The question is at which biaxial strain in the (001) plane the mean nearest-neighbour distance of Ni8Si5Ge3 (Pm) equals 2.3033 Å, to within 0.0006 Å. It is answered by PET-OMat-S calculations carried out in UPET 0.3.1. Runs are available only at the following settings: -2.25, -1.5, -0.75 and 0 %.

Starting at 0 %, the result is 2.3120 Å. Because stretching a crystal usually moves its atoms apart, and the value obtained so far is too high, the search moves to -0.75 %. This run gives 2.3076 Å. A straight line through the two most recent results crosses the target at approximately -1.48 %. Calculated at -1.5 %: 2.3033 Å. The search is terminated: the tolerance is satisfied after three runs.